**Finding the pressure that gives Cu3SbS4 (I-42m) the right density of states near the Fermi level**

Calculations with PBEsol in the unnamed plane-wave code are used to track down the pressure at which the density of states near the Fermi level of Cu3SbS4 (I-42m) comes to 0.18 states/eV per atom, allowing a margin of 0.01 states/eV per atom. Runs are available at 0, 4, 8 and 12 GPa and at no other settings.

Starting at 0 GPa, the calculation returns 0.26 states/eV per atom. The search began at the edge of the range, where the result turned out too high. That narrowed the options to settings on one side only, and the following run, with 4 GPa, gives 0.21 states/eV per atom. Fitting a straight line to the last two points puts the target near 6.4 GPa. At 8 GPa, the nearest setting available, the result is 0.18 states/eV per atom. With that, the target of 0.18 states/eV per atom is met within the tolerance, and three runs turned out to be enough.